## Effect of biaxial strain in the (001) plane on the Fermi velocity of TaW2 (Fmmm)

Calculations with LDA in FLEUR locate the biaxial strain in the (001) plane that brings the Fermi velocity of TaW2 (Fmmm) to 7.840 ×10⁵ m/s, within 0.020 ×10⁵ m/s. The crystal structures were relaxed beforehand with PBE. Values exist only at -0.75, 0, +0.75 and +1.5 %, with no intermediate settings.

Initially, at 0 %, the value is 7.668 ×10⁵ m/s. This is too low, and the direction is not yet known, so a second run is made at +0.75 %, giving 7.517 ×10⁵ m/s.

A linear estimate places the target at about -0.85 %. The run at the nearest setting, -0.75 %, yields 7.829 ×10⁵ m/s. The result matches the target of 7.840 ×10⁵ m/s within the tolerance, so the search ends after three runs.